Which of the point defects in crystals that contain gallium has the wanted maximum gap near the Fermi level

The target is a maximum gap near the Fermi level of 0.7 eV, within 0.1 eV. There are 12 point defects in crystals that contain gallium to choose from. Candidates are calculated one by one, using r2SCAN in VASP 6.6.1.

For each candidate, the distance to the site's neighbours has already been calculated. The values are collected below.

```
candidate,crystal structure,defect,mean distance to neighbours (Å)
GaCuHg2S4,I-4,25% Ag,2.5246
Ga2O3,C2/m,8.33% Sn,2.0084
AlGa3P4,Cm,"N-doped, cell of 32 atoms",2.0305
GaAlAs2,P3m1,"Be-doped, cell of 36 atoms",2.2953
AlGaB4N6,Pm,"Zn-doped, cell of 24 atoms",1.9018
ScAl2GaO6,Imm2,"F-doped, cell of 40 atoms",2.0992
AlGa4AsP4,R3m,"Zn-doped, cell of 30 atoms",2.3613
GaIn2As3,Imm2,"Si-doped, cell of 30 atoms",2.4965
GaAlSb2,Pm,"In-doped, cell of 24 atoms",2.7871
GaAl3N4,Pmc2_1,"In-doped, cell of 32 atoms",2.0976
GaCd2AgTe4,I-42m,"Pb-doped, cell of 32 atoms",2.9891
AlGaTe2,–,"20% Pb, sheet",3.0312
```

Earlier results for point defects in crystals that contain gallium show a trend. Those with a larger distance to the site's neighbours mostly have a smaller maximum gap near the Fermi level. This guides the choice.

1. The first calculation is for F-doped ScAl2GaO6. It gives a maximum gap near the Fermi level of 3.3 eV.
2. The result is above the target. A crystal with a larger distance to the site's neighbours is needed. Pb-doped GaCd2AgTe4 has a distance to the site's neighbours of 2.9891 Å, and it gives 0.3 eV.
3. Draw a straight line through the last two results. It reaches the target near a distance to the site's neighbours of 2.8704 Å. The closest remaining candidate is In-doped GaAlSb2, with 2.7871 Å. Its result is 0.8 eV.

The value lies within the tolerance. The crystal we wanted has been found.